## Finding the strain along [100] under uniaxial stress that gives W2Mo (Fmmm) a chosen uniaxial stress

Using PET-OMat-S in UPET 0.3.1, we look for the strain along [100] under uniaxial stress that brings the uniaxial stress of W2Mo (Fmmm) to 5.62 GPa, within 1.00 GPa. You may choose only among -3, -1.5, +1.5 and +3 %, since no other settings can be run.

We start at +3 %. This gives 10.54 GPa.

At this point the value is too high. It is known that more stretching needs more tensile stress, so the search moves to −1.5 %. The result there is −5.87 GPa.

The last two runs define a straight line, which crosses the target at about +1.7 %. At +1.5 %, the nearest available setting, the result is 5.50 GPa.

This is within the tolerance, so the search ends after three runs.

The following table shows each of the runs described above, in chronological order.

```json
[
  {"strain (%)": 3, "uniaxial stress (GPa)": 10.54},
  {"strain (%)": -1.5, "uniaxial stress (GPa)": -5.87},
  {"strain (%)": 1.5, "uniaxial stress (GPa)": 5.50}
]
```